Calculations with LDA, run in Quantum ESPRESSO, are used here to find which of 14 crystals of the Cu3Au type has a Fermi velocity of 1.40 ×10⁵ m/s, within a tolerance of 0.30 ×10⁵ m/s, testing one candidate at a time. Previous calculations have established the mean nearest-neighbour distance of every candidate. These values are collected in the following table.

```json
[
  {"candidate": "TaRu3", "mean nearest-neighbour distance (Å)": 2.71},
  {"candidate": "Ni3Ge", "mean nearest-neighbour distance (Å)": 2.47},
  {"candidate": "NbIr3", "mean nearest-neighbour distance (Å)": 2.73},
  {"candidate": "CuHg3", "mean nearest-neighbour distance (Å)": 2.96},
  {"candidate": "ZrIr3", "mean nearest-neighbour distance (Å)": 2.77},
  {"candidate": "MnPt3", "mean nearest-neighbour distance (Å)": 2.71},
  {"candidate": "VPd3", "mean nearest-neighbour distance (Å)": 2.69},
  {"candidate": "TaCo3", "mean nearest-neighbour distance (Å)": 2.51},
  {"candidate": "MnPd3", "mean nearest-neighbour distance (Å)": 2.69},
  {"candidate": "Au3Pd", "mean nearest-neighbour distance (Å)": 2.82},
  {"candidate": "CuMo3", "mean nearest-neighbour distance (Å)": 2.70},
  {"candidate": "La3Sn", "mean nearest-neighbour distance (Å)": 3.46},
  {"candidate": "GaRu3", "mean nearest-neighbour distance (Å)": 2.66},
  {"candidate": "MnZn3", "mean nearest-neighbour distance (Å)": 2.58}
]
```

In earlier results for crystals of the Cu3Au type, the mean nearest-neighbour distance and the Fermi velocity have mostly risen together, so that a larger mean nearest-neighbour distance meant a higher Fermi velocity. The search follows this trend.

The calculation for VPd3, the first candidate, gives 2.26 ×10⁵ m/s. This is too high, so the next candidate should have a smaller mean nearest-neighbour distance: MnZn3, with 2.58 Å. It gives 4.03 ×10⁵ m/s. Contrary to what the mean nearest-neighbour distance suggested, MnZn3 takes the result further from the target. The rule of thumb has its limits, and we carry on. To bring the value down toward the target, we take Ni3Ge, with a smaller mean nearest-neighbour distance of 2.47 Å. Its result is 1.50 ×10⁵ m/s. With this, the target of 1.40 ×10⁵ m/s is met within the tolerance, and the search among the crystals is over.